Among 9 crystals that contain aluminium, I searched for the one whose effective electron mass is 0.18 mₑ, with a tolerance of 0.01 mₑ. I calculated the effective electron mass for each candidate in turn using r2SCAN+D3(BJ) in VASP. The crystal structures used here had already been relaxed with PBEsol.

The following table shows the minimum direct gap of the candidates, as known from earlier calculations.

| candidate | structure | minimum direct gap (eV) |
|---|---|---|
| AlGa4Sb5 | I-4 | 0.8 |
| AlGa4As5 | I-4 | 1.3 |
| Al5As4P | R3m | 2.6 |
| GaAlSb2 | Pmc2_1 | 0.8 |
| Al2CS | P3m1 | 2.7 |
| AlGaInN3 | Imm2 | 1.6 |
| Al2Ga2InAs5 | I-4m2 | 1.1 |
| La3Al3N2O6 | Cm | 3.0 |
| Al2GaSb2As | Imm2 | 1.0 |

I chose the next candidate based on earlier results for crystals that contain aluminium, where a larger minimum direct gap usually comes with a larger effective electron mass.

1. I started with AlGa4Sb5, which gave 0.04 mₑ.
2. Because the result was too low, I looked for a larger minimum direct gap and chose AlGaInN3 at 1.6 eV. I got 0.18 mₑ.

This crystal is the one I was looking for, so the search ended there.